Adjusting biaxial strain in the (001) plane to reach a set density for Sr2HfTiO6 (P4/mmm)

PBEsol calculations in VASP 6.6.1 are used to find at which biaxial strain in the (001) plane the density of Sr2HfTiO6 (P4/mmm) equals 6.310 g/cm³, within 0.020 g/cm³. Calculations can be carried out only at the following settings: -1.5, 0, +1.5 and +3 %.

Starting at 0 %, the result is 6.464 g/cm³. It is known that stretching a crystal usually lowers its density. With the current value too high, the search moves to +3 %, and the run returns 6.176 g/cm³.

The last two runs, joined by a straight line, put the target near +1.6 %. +1.5 % is the closest available setting and gives 6.319 g/cm³. This is within the tolerance of the target, and the search ends.